## The formation energy of crystals that contain germanium and the search for a specified value

Among 8 crystals that contain germanium, one with a formation energy within 0.04 eV/atom of 0.30 eV/atom is sought. Calculations are performed with PBE+SOC in the unnamed plane-wave code for a single candidate at a time. For each candidate, the mean nearest-neighbour distance is available from earlier calculations. The values are as follows.

```
candidate	structure	mean nearest-neighbour distance (Å)
Si3GeC2	P3m1	1.99
TiGe	I-4m2	2.57
GePb3C2	P3m1	2.39
TaGe	I-4m2	2.60
GeSn3C2	P3m1	2.29
GaGe	I-4m2	2.69
SiGe	I-4m2	2.59
RbGeIBr2	P4/mmm	3.05
```

Earlier results for crystals that contain germanium show that those with a larger mean nearest-neighbour distance mostly have a lower formation energy. This guides the choice of candidates. The search begins with RbGeIBr2, which gives -1.06 eV/atom. As the result falls short of the target, the next candidate should have a smaller mean nearest-neighbour distance. GePb3C2, at 2.39 Å, is chosen and yields 1.19 eV/atom. A straight line through the last two results puts the target at a mean nearest-neighbour distance of about 2.65 Å. Of the remaining candidates, GaGe comes closest, at 2.69 Å, and gives 0.14 eV/atom. According to a linear estimate based on the last two results, the target corresponds to a mean nearest-neighbour distance of about 2.64 Å. TaGe, at 2.60 Å, is the closest candidate remaining and gives 0.29 eV/atom. This result matches the target within the tolerance, so the crystal is the one being looked for. The search required four runs.